At which pressure does the density of Y2TaN3O (Immm) reach 7.57 g/cm³, within 0.03 g/cm³? Calculations with PBEsol in the unnamed code answer this. Runs are possible only at the following settings: 0, 5, 10 and 15 GPa.

A first run at 0 GPa yields 7.39 g/cm³. So far the result is too low, and because pressure raises the density, the search moves to 10 GPa: 7.73 g/cm³.

Taking the last two runs as a straight line, the target falls at about 5.3 GPa. The closest setting available, 5 GPa, yields 7.57 g/cm³. The result is within the tolerance, and the search stops.